### Searching over the biaxial strain in the (001) plane for a wanted strain normal to the plane in AlP (zinc blende)

The aim is to find the biaxial strain in the (001) plane at which AlP (zinc blende) has a strain normal to the plane of 0.9 %, to within 0.2 %. The runs use PBE in VASP. The available settings are -2, -1, +1 and +2 %, and no others.

A first run at +2 % comes out at -2.0 %. We are too low at the moment. Since a crystal that is stretched in a plane usually gets thinner across it, +1 % is the sensible next step. It comes out at -1.0 %. The linear estimate from the last two runs is about -0.9 %. The closest available setting is -1 %, and it gives 1.0 %. This meets the target, and we stop.